**Search of crystals that contain iron for a wanted maximum instantaneous d-shell moment**

To find a crystal among 10 crystals that contain iron with a maximum instantaneous d-shell moment of 4.77 μB (within 0.06 μB), I calculated candidates one at a time using PBEsol+DMFT in w2dynamics. The crystal structures had been relaxed with PBEsol before these calculations. The DMFT results are for the paramagnetic state at 600 K.

From earlier calculations, the maximum lasting d-shell moment of each candidate is already known:

```
candidate          max. lasting moment of a d shell (μB)
FeP (I4/mmm)                                       1.058
Fe6Ge2C (P-62m)                                    1.516
Al3Fe4 (I4/mmm)                                    1.323
MnFeRhSi (F-43m)                                   3.376
InFePb (Ima2)                                      1.836
Fe3Ni7PdPt (Pmmm)                                  2.642
FeSbO3 (R3c)                                       4.708
MnFeIr6 (P4/mmm)                                   1.090
TaNbFe6 (P4/mmm)                                   0.760
Mn3Fe3Ge2 (Pmmm)                                   2.587
```

Earlier results for crystals that contain iron show that those with a larger maximum lasting d-shell moment mostly have a larger maximum instantaneous d-shell moment, which helps guide the choice. For MnFeIr6, the first candidate, the calculation gives 2.35 μB. That is too low, so a crystal with a larger maximum lasting d-shell moment comes next: FeSbO3, whose maximum lasting d-shell moment is 4.708 μB. It gives 4.73 μB. This crystal matches 4.77 μB within tolerance, which ends the search.